Here is how I searched 14 crystals of three elements for a volume per atom of 10.57 Å³, within 0.90 Å³. The runs used PET-MAD-S 1.6+D3(BJ) in UPET, one candidate at a time.

Here are the candidates with their known mean atomic masses:

| candidate | mean atomic mass (u) |
|---|---|
| LiAlO2 (P4_12_12) | 16.5 |
| SbSeI (Pnma) | 109.2 |
| TaRuAs (half-Heusler) | 119.0 |
| Li2BrCl (Fd-3m) | 32.3 |
| CdHgS2 (Pmn2_1) | 94.3 |
| Ga3InO6 (R3) | 42.0 |
| Bi2TeI (R-3m) | 168.1 |
| Ca2NCl (P-3m1) | 32.4 |
| Al2SeS (R3m) | 41.2 |
| VAgO3 (Fd-3m) | 41.4 |
| SiSeS (Ima2) | 46.4 |
| MgZrO3 (I4/mcm) | 32.7 |
| In5As4P (I-4) | 90.5 |
| Al2PN (Pmc2_1) | 24.7 |

For crystals of three elements, earlier results show a clear trend. A higher mean atomic mass usually means a larger volume per atom. So I picked candidates with that in mind.

SbSeI came first, with a result of 31.93 Å³. That is too high, so I picked a crystal with a lower mean atomic mass: LiAlO2, at 16.5 u. It gave 10.24 Å³. This one fits, so I stopped here.